Using GPAW with r2SCAN, we change the strain along [001] under uniaxial stress for AlIn2SbP2 (Imm2) until its band gap lies within 0.01 eV of 0.73 eV. No setting other than -1, 0, +1 and +2 % can be run.

The run at 0 % comes first and returns 0.69 eV.
The result is below the target, and the direction to move is not yet known. A run at +1 % gives 0.65 eV.
The linear estimate from the last two runs is about -1.0 %, so the next run is at -1 %, the closest available setting: 0.73 eV.
The result is close enough to 0.73 eV, and the search ends here.

The following table gives every run described above, listed in the order of execution.

| strain (%) | band gap (eV) |
|---|---|
| 0 | 0.69 |
| 1 | 0.65 |
| -1 | 0.73 |